This search seeks the pressure for which the lattice parameter b of H2C4SN (P2_1/c) equals 15.676 Å within 0.010 Å. All runs are r2SCAN+D3(BJ) calculations in the unnamed plane-wave code. Only the settings 0, 1.5, 3, 4.5 and 6 GPa are available for calculation.

A first calculation at 0 GPa gives 15.944 Å.

The search has so far given a value that is too high. We used the fact that pressure usually shortens the lattice parameters to choose the next setting. That setting is 1.5 GPa. The result is 15.837 Å.

The change was in the right direction but too small. A run further on, at 3 GPa, gives 15.794 Å.

The last two runs, joined by a straight line, point to about 7.1 GPa. The closest available setting, 6 GPa, gives 15.656 Å.

The results at 3 GPa and 6 GPa bracket the target. A run at 4.5 GPa, between them, gives 15.706 Å.

Between 4.5 GPa and 6 GPa there is no further setting to try. The results for these two settings enclose the target of 15.676 Å. Neither is close enough to it. The best available choice is 6 GPa, which gives 15.656 Å. A linear estimate puts the target at about 5.4 GPa.

Every run described above appears in the table below, listed in the order it was made.

```
pressure (GPa),b (Å)
0,15.944
1.5,15.837
3,15.794
6,15.656
4.5,15.706
```